# Crystals of space group P4/mmm that contain bromine: screening for a target Young's modulus

We search 10 crystals of space group P4/mmm that contain bromine for one with a Young's modulus of 34 GPa, within 3 GPa, and calculate the Young's modulus with MACE-MPA-0 in MACE for one candidate at a time. Earlier calculations provide the mean nearest-neighbour distance of each candidate, listed below.

\begin{tabular}{lr}
\hline
candidate & mean nearest-neighbour distance (Å) \\
\hline
LaSc2S4Br & 2.599 \\
Li6BrClO2 & 2.133 \\
Y2PBr2Cl & 2.800 \\
Cs2IBr & 3.888 \\
Sc2BiBrO4 & 2.193 \\
CsTlI2Br & 3.311 \\
Sc2PBr3 & 2.664 \\
CsPbBr2Cl & 3.180 \\
InSb2BrO4 & 2.344 \\
Y2PBr3 & 2.817 \\
\hline
\end{tabular}

Among crystals of space group P4/mmm that contain bromine, a larger mean nearest-neighbour distance mostly goes with a lower Young's modulus, according to earlier results. The search uses this to pick candidates.

We start with Y2PBr3, which gives 65 GPa. We are above the target and move to a larger mean nearest-neighbour distance: CsTlI2Br, at 3.311 Å, yields 13 GPa. By linear estimate from the last two results, the target lies near a mean nearest-neighbour distance of 3.111 Å. The closest remaining candidate, CsPbBr2Cl at 3.180 Å, gives 22 GPa. This report ends the search with no match. The results and the search rule narrow the mean nearest-neighbour distance of the wanted crystal to a range from 2.817 Å to 3.180 Å. The candidates we have not yet tried all lie outside that range. Of the results we have, CsPbBr2Cl's 22 GPa comes closest.